Finding a crystal with a wanted bulk modulus among crystals that contain vanadium

Here we look for a crystal with a bulk modulus of 188 GPa, within 6 GPa, among 16 crystals that contain vanadium. One candidate at a time is calculated with PET-OMat-S using UPET. Since the volume per atom of each candidate was calculated earlier, we can list it right away:

```
candidate         volume per atom (Å³)
HfVO4 (R-3m)                    10.095
TaNbVCN2 (Pm)                   11.078
TiVC2 (P4/mmm)                   9.551
V3MoC2 (P-3m1)                  11.361
TiVSi2Ge2 (F222)                14.457
Ba2VPO6 (P4/mmm)                12.735
TiNbVN3 (P-6m2)                  9.864
VNi4Mo (Pmmn)                   11.838
Ti2VPt (Heusler)                15.181
VGaO4 (Cmmm)                    10.329
Hf3VN4 (Imm2)                   10.982
VCoSi (P-62m)                   12.111
TaNbV (Imma)                    17.040
VMnB4 (Pmmm)                     7.723
TiV2WO8 (P2)                    11.038
VCoPt2Si4 (Pm)                  14.184
```

Here a trend helps: among crystals that contain vanadium, a larger volume per atom mostly goes with a lower bulk modulus, according to earlier results. This guides which candidate to try next. As a first try, TiVSi2Ge2 gives 140 GPa. This is too low, so a crystal with a smaller volume per atom is taken next: VCoSi, with 12.111 Å³. It gives 194 GPa. Here we have found the crystal we wanted, after two runs.